We have 9 crystals that contain germanium. We want one whose effective electron mass is 0.447 mₑ, give or take 0.006 mₑ. The effective electron mass comes from mBJ calculations in VASP, one crystal after another. The atomic positions and cells were first relaxed with PBEsol. The table lists the band gap for each candidate. These values come from earlier calculations.

| candidate | band gap (eV) |
|---|---|
| Mg3ZnGe2O8 (P-3m1) | 4.86 |
| Ge4SnTe2Se3 (R3m) | 0.43 |
| Zn2GePbO6 (R3) | 1.44 |
| Mg3In2GeO8 (Cm) | 3.79 |
| MgGeO3 (Cm) | 1.57 |
| MgGeN2 (R-3m) | 3.75 |
| Hf3Si2Ge2SnO16 (C2) | 4.87 |
| Si3GeAs4O2 (P1) | 1.32 |
| Si2Ge3SnN8 (C2) | 3.14 |

We use a trend from earlier results. In crystals that contain germanium, the effective electron mass is mostly larger when the band gap is larger.

1. The first candidate is Zn2GePbO6. Its effective electron mass comes out at 0.301 mₑ.
2. Too low. We move to a larger band gap and pick MgGeN2, whose band gap is 3.75 eV. This gives 0.447 mₑ.

The result is within the tolerance of the target. We have found the crystal.